Target: a lattice parameter b of 3.9492 Å ± 0.0010 Å for SiGe (Cm). Runs with PBE in CP2K vary the pressure until the target is met. Runs are possible only at 0, 0.5, 1 and 1.5 GPa.

The first run, at 0.5 GPa, gives 3.9575 Å. With the value too high, the search turns to 1.5 GPa, because pressure usually shortens the lattice parameters. The run gives 3.9408 Å.

By a straight line through the two latest runs, the target falls at about 1.00 GPa. The closest setting, 1 GPa, yields 3.9490 Å. The result is close enough to the target of 3.9492 Å. The search stops here.